Screening of crystals that contain zinc for a wanted maximum zone-centre phonon frequency without LO shift

Calculations with r2SCAN in GPAW are made for one candidate at a time, to find which of 11 crystals that contain zinc has a maximum zone-centre phonon frequency without LO shift of 170.11 cm⁻¹ within 7.00 cm⁻¹. The table below gives the mean atomic mass, which is known beforehand for each candidate.

| candidate | structure | mean atomic mass (u) |
|---|---|---|
| ZnAu | Fd-3m | 131.18 |
| Zn3Sn | Cu3Au type | 78.71 |
| ZnHgSe2 | P6_3mc | 105.98 |
| HfZn | CsCl type | 121.94 |
| Zn2TeS | P3m1 | 72.60 |
| Zn2Ge | antifluorite | 67.80 |
| MgZnTeSe | Pmm2 | 74.06 |
| MgZnPI | P3m1 | 61.89 |
| MgZnSe2 | P-6m2 | 61.91 |
| ZnCd2Te3 | I-4m2 | 112.17 |
| ZnO | rock salt | 40.69 |

Earlier results for crystals that contain zinc indicate that a higher mean atomic mass mostly comes with a lower maximum zone-centre phonon frequency without LO shift, and the candidates are chosen with this in mind.

As the first candidate, MgZnPI is calculated, and its maximum zone-centre phonon frequency without LO shift comes out as 389.13 cm⁻¹. As the value is too high, ZnAu is calculated next, its mean atomic mass being higher at 131.18 u. The result is 138.20 cm⁻¹. The last two results, joined by a straight line, suggest a mean atomic mass of about 122.37 u. Among those left, HfZn (121.94 u) is closest, and it gives 167.63 cm⁻¹. With this result, the search is concluded. This crystal meets the target.